Search among crystals of space group I4/mmm for a target density

This section searches 12 crystals of space group I4/mmm for a density of 9.62 g/cm³, within 0.30 g/cm³. Calculations are done individually with the chgnet package, using CHGNet 0.3.0.

Candidates and their known mean atomic masses:

<table>
<tr><th>candidate</th><th>mean atomic mass (u)</th></tr>
<tr><td>Nb2O5</td><td>38</td></tr>
<tr><td>WGe2</td><td>110</td></tr>
<tr><td>Sr2MnO4</td><td>42</td></tr>
<tr><td>LaPt2Si2</td><td>117</td></tr>
<tr><td>WSi2</td><td>80</td></tr>
<tr><td>SrCaCu2O4</td><td>40</td></tr>
<tr><td>Ni3Sn</td><td>74</td></tr>
<tr><td>K2La2Sn3O10</td><td>51</td></tr>
<tr><td>BaFe2As2</td><td>80</td></tr>
<tr><td>AlAu2</td><td>140</td></tr>
<tr><td>Hf2Pd</td><td>154</td></tr>
<tr><td>La2CoO4</td><td>57</td></tr>
</table>

The selection uses a trend from earlier results for crystals of space group I4/mmm: where the mean atomic mass is higher, the density is mostly higher.

For WGe2, the first candidate, the calculated density is 11.76 g/cm³. Too high. Moving to a lower mean atomic mass, the next run is WSi2 (mean atomic mass 80 u), with a result of 9.75 g/cm³. With this result the target of 9.62 g/cm³ is met. This is the crystal sought.